### Selecting a crystal from films with (110) faces by its ionisation energy

The ionisation energy of 15 films with (110) faces is to be calculated with HSE06@PBE in GPAW, one candidate at a time, until one meets 6.2 eV within 0.2 eV. Before these calculations, the structures had been relaxed with PBEsol. Earlier calculations provide the band gap for every candidate, as summarised below.

| candidate | crystal structure | film | band gap (eV) |
|---|---|---|---|
| CdTe(110) | zinc blende | 11.4 Å | 2.0 |
| MgSiN2(110) | I-42d | 14.7 Å | 4.1 |
| SiSn(110) | zinc blende | 6.4 Å, H-capped | 2.0 |
| SrTe(110) | rock salt | 7.0 Å | 1.7 |
| CsRbCl2(110) | P4/mmm | 10.1 Å | 5.8 |
| C(110) | diamond | 22.7 Å, H-capped | 2.7 |
| NaAgCl2(110) | P4/mmm | 8.3 Å | 3.0 |
| Ba2AgSb(110) | Heusler | 11.6 Å | 0.4 |
| ZnF2(110) | rutile | 13.3 Å | 5.5 |
| RuS2(110) | Pa-3 | 7.9 Å | 0.6 |
| Hf3Sn3S10O2(110) | – | 8 Å, O at the surface | 1.7 |
| Cd2As2O7(110) | C2/m | 5.5 Å | 3.8 |
| InAlN2(110) | I-42d | 5.0 Å | 1.8 |
| AlGaInP3(110) | C222_1 | 5.3 Å | 1.7 |
| Ba3Sr2S5(110) | – | 11 Å, Sr at the surface | 2.7 |

The choice of candidates was guided by earlier results for films with (110) faces, in which a larger band gap mostly came with a higher ionisation energy.

1. We begin with CdTe(110), which gives 5.6 eV.
2. The value falls short of the target, so the next candidate has a larger band gap. This is C(110), with 2.7 eV, and it gives 3.5 eV.
3. With C(110), the result moves away from the target despite the rule of thumb, so the band gap is not the only factor. The search goes on. Since the result lies below the target, we turn to a crystal with a larger band gap, namely ZnF2(110) (5.5 eV), which yields 10.3 eV.
4. From the last two results, a linear estimate suggests a band gap of about 3.8 eV. Among the remaining crystals, Cd2As2O7(110) (3.8 eV) lies nearest and gives 8.9 eV.
5. The result is above the target, so NaAgCl2(110), with a smaller band gap of 3.0 eV, is calculated next and gives 6.2 eV.

That places it within the tolerance, and the search concludes after five runs.